Target: a volume per atom of 13.756 Å³ for Na3V6N11 (P4bm), within 0.007 Å³. To get there, the strain along [100] under uniaxial stress is changed and each run is calculated in the unnamed plane-wave code with PBEsol. The available settings are -3, -2, -1 and 0 %, and no others can be run.

At 0 % the result is 13.805 Å³. Current value too high. As stretching a crystal usually gives it more volume, -2 % is the setting to try now. It gives 13.710 Å³. On a linear estimate the target lies at about -1.0 %. The closest setting that can be run is -1 %: 13.759 Å³. This meets the target of 13.756 Å³. Search ends.